Among 12 films that contain silicon, the task is to find one with an electron affinity of 4.34 eV, within 0.10 eV. Candidates were run with PBE in GPAW, one by one. The band gap of each candidate is known from earlier calculations and listed below.

| candidate | crystal structure | film | band gap (eV) |
|---|---|---|---|
| Si2Ge(11-20) | P3m1 | 7.9 Å, H-capped | 1.25 |
| Si2GeC(110) | Pmc2_1 | 12.0 Å | 0.86 |
| TiSiO4(100) | Pmn2_1 | 4.2 Å | 0.55 |
| In2Si2O7(110) | C2/m | 10.5 Å | 2.10 |
| Si4Cl(111) | – | 13 Å, H-capped, Cl at the surface | 0.87 |
| ZrSiN2O(010) | Cc | 5.7 Å | 2.42 |
| SiGeN2O(001) | P2_1 | 9.7 Å | 2.45 |
| CdSiAs2(110) | I-42d | 4.2 Å | 1.02 |
| K2SiBrF5(110) | – | 12 Å, Br at the surface | 1.60 |
| ZnSiSb2(11-20) | P3m1 | 4.3 Å | 0.78 |
| TiSi2O6(001) | C2/c | 5.0 Å | 0.57 |
| Si5Ge(100) | I-4m2 | 7.8 Å, H-capped | 1.21 |

Among films that contain silicon, a larger band gap has mostly gone with a smaller electron affinity in earlier results, and the search uses this. The search begins with Si2GeC(110), which gives 4.08 eV. The value falls short, which points to a crystal with a smaller band gap. Next is ZnSiSb2(11-20) (0.78 eV), giving 4.29 eV. At 4.29 eV, the ZnSiSb2(11-20) result meets the target, and two runs were needed in all.